Calculations with PET-OMat-S in UPET determine which share of Se replaced by S brings the lattice parameter a of HfSnTe2Se2 (single layer) to 3.8439 Å, within 0.0030 Å. Only the settings 0, 25, 50, 75 and 100 % are accessible to the calculations.

Run 1 is made at 50 %. Result: 3.8529 Å.

Above target. To find the direction, the next run is made at 75 %, which gives 3.8451 Å. The result matches 3.8439 Å within the tolerance. The search ends here.